For AlInP2 (P-4m2), the strain along [110] under uniaxial stress yielding a transverse strain of −0.259 % to within 0.050 % is sought. PBE calculations with GPAW 26.7.0 are used for this purpose. The search was confined to the discrete settings -1.6, -0.8, +0.8 and +1.6 %.

At −0.8 %, a value of 0.275 % is obtained.

The current value was too high. Given that a crystal that is stretched in one direction usually shrinks across it, a run at +1.6 % was carried out, and −0.533 % was found.

The target is estimated at roughly +0.79 % by a straight line through the last two points. The calculation is performed at the nearest available setting, +0.8 %, giving −0.270 %.

The tolerance is therefore satisfied, and the search was completed after three runs.

Every run is reported in the table below in the order in which it was made.

```
strain (%)  transverse strain (%)
−0.8                        0.275
1.6                        −0.533
0.8                        −0.270
```